We search 12 crystals that contain sulfur for a maximum atomic spin moment of 4.56 μB, allowing 0.07 μB. The candidates are calculated one after another with WC, using SIESTA. These calculations use structures that had already been relaxed with PBEsol.

Earlier calculations give the density of states near the Fermi level of each candidate, as listed in the table below.

```
candidate           DOS within 0.2 eV of the Fermi level (states/eV per atom)
La2VCoS6 (P4/mmm)                                                        0.67
HfVS4 (Cmmm)                                                             0.61
MnS (wurtzite)                                                           0.35
Ba2VGeS6 (P-3m1)                                                         0.35
ZnCoPb2S4 (P4/mmm)                                                       0.58
Ba2VCrS6 (P-3m1)                                                         0.37
Sr2MnS4 (I4/mmm)                                                         0.44
FeHS2 (Cmcm)                                                             0.62
BaCoSO (Cmcm)                                                            0.62
Cr2NiS4 (C2/m)                                                           0.48
Sr2RuS2O2 (I4/mmm)                                                       0.51
Mn2NiS4 (C2/m)                                                           0.72
```

Among crystals that contain sulfur, a higher density of states near the Fermi level mostly goes with a smaller maximum atomic spin moment, according to earlier results. We use this to choose the next candidate. We begin with Sr2MnS4. Its maximum atomic spin moment comes out as 2.89 μB. Since the value is too low, we choose MnS, whose density of states near the Fermi level is lower, at 0.35 states/eV per atom. Its result is 4.54 μB. No further crystals need to be checked, since this one is within the tolerance of the target.